Selecting a candidate by minimum optical phonon frequency from crystals that contain arsenic

To find which of 13 crystals that contain arsenic reaches a minimum optical phonon frequency of 76 cm⁻¹ (within 4 cm⁻¹), candidates were run one by one with PBEsol in VASP.

For each candidate, the volume per atom is already known from earlier calculations:

| candidate | structure | volume per atom (Å³) |
|---|---|---|
| NaLiAsPN4 | I-4 | 10.9 |
| MgAgAs | half-Heusler | 19.8 |
| Ga2InAsN2 | P3m1 | 16.2 |
| KAs4ClO6 | P6/mmm | 17.8 |
| AlAsS4 | I-4 | 23.3 |
| AlInAsN | Pmm2 | 18.2 |
| Ga2In2Sb3As | Pmm2 | 29.9 |
| Al3Bi2As | P3m1 | 28.8 |
| K3As | Fm-3m | 32.4 |
| Al2InSbAs2 | I-4m2 | 26.7 |
| Al5As4P | Imm2 | 22.4 |
| AsO2 | C2/c | 10.5 |
| AlIn2AsN2 | Imm2 | 17.1 |

Within crystals that contain arsenic, the volume per atom and the minimum optical phonon frequency have tended to move in opposite directions: those with a larger volume per atom mostly have a lower minimum optical phonon frequency. This informs the choice.

A first calculation for Al3Bi2As returns 29 cm⁻¹. That is too low, so a crystal with a smaller volume per atom is next: Al5As4P, with a volume per atom of 22.4 Å³. It gives 74 cm⁻¹. Target of 76 cm⁻¹ met. This crystal is the one the search was after.